Among 11 crystals that contain mercury, we seek one with an elastic constant C11 of 111.28 GPa, allowing a deviation of 2.00 GPa. Each candidate is calculated separately with Stillinger-Weber, using LAMMPS. Earlier calculations give the volume per atom of each candidate, and these values are listed in the following table.

| candidate | volume per atom (Å³) |
|---|---|
| Hg5Te4S (R3m) | 31.74 |
| Hg5TeSe2S2 (R3m) | 27.81 |
| Zn4HgSe2S3 (R3m) | 21.96 |
| ZnCdHg2Te2S2 (P3m1) | 27.82 |
| Cd4HgS5 (I-4) | 24.89 |
| Zn4Hg4Te5S3 (P3m1) | 27.12 |
| Cd4Hg4TeSe4S3 (R3m) | 27.50 |
| Zn3HgTe3S (P3m1) | 27.10 |
| Cd2Hg5Se7 (R3m) | 28.01 |
| Cd4HgTe5 (I-4) | 33.92 |
| Hg6Te3SeS2 (P31m) | 29.62 |

The choice of candidates followed a trend seen in earlier results for crystals that contain mercury, where a larger volume per atom mostly comes with a lower elastic constant C11.

The first candidate is Cd4HgS5, which gives 108.00 GPa. That result is too low, so the next candidate is a crystal with a smaller volume per atom: Zn4HgSe2S3, whose volume per atom is 21.96 Å³. It gives 110.09 GPa. That result matches the target of 111.28 GPa, so this crystal is the one that was sought.